**Finding the strain along [0001] under uniaxial stress that gives Ta2V2CrN5 (P3m1) the wanted density**

At which strain along [0001] under uniaxial stress does the density of Ta2V2CrN5 (P3m1) reach 10.460 g/cm³, within 0.005 g/cm³? We answer this with PBEsol calculations in VASP. We can run calculations at -0.5, 0, +0.5 and +1 %, and at no other settings.

The search begins at 0 %, with a result of 10.494 g/cm³. So far the value is too high. Since stretching a crystal usually lowers its density, the next run moves to the side that this points to, with +0.5 %, and gives 10.461 g/cm³. With the result inside the tolerance around the target of 10.460 g/cm³, the search is complete.